Which of the crystals of space group Fm-3m meets a minimum direct gap target

The search covers 11 crystals of space group Fm-3m. Sought: a minimum direct gap of 3.334 eV within 0.040 eV, calculated with HSE06@PBE in GPAW, one candidate per run. All structures had been relaxed with LDA prior to the calculations. Candidates with their known mean atomic mass:

\begin{tabular}{lr}
\hline
candidate & mean atomic mass (u) \\
\hline
Tl2TeCl6 & 83.23 \\
K2TeCl6 & 46.50 \\
K2PtBr6 & 83.63 \\
Rb2TeCl6 & 56.80 \\
BaSrZr2O6 & 50.34 \\
Rb2SnCl6 & 55.82 \\
Cs2SnCl6 & 66.36 \\
Cs2GeCl6 & 61.24 \\
K2SnCl6 & 45.51 \\
Cs2TeCl6 & 67.35 \\
K2SeBr6 & 70.73 \\
\hline
\end{tabular}

Guide for the search: in crystals of space group Fm-3m, earlier results pair a higher mean atomic mass mostly with a smaller minimum direct gap.

For K2SnCl6, calculated first, the result is 3.623 eV.

Since the value is above the target, BaSrZr2O6 follows, with its higher mean atomic mass of 50.34 u. It gives 5.198 eV.

Against the rule of thumb, BaSrZr2O6 lands further from the target. The mean atomic mass alone does not decide the result. Since the value is above the target, Tl2TeCl6 follows, with its higher mean atomic mass of 83.23 u. It gives 3.334 eV.

That matches the target within tolerance. The search ends with this crystal.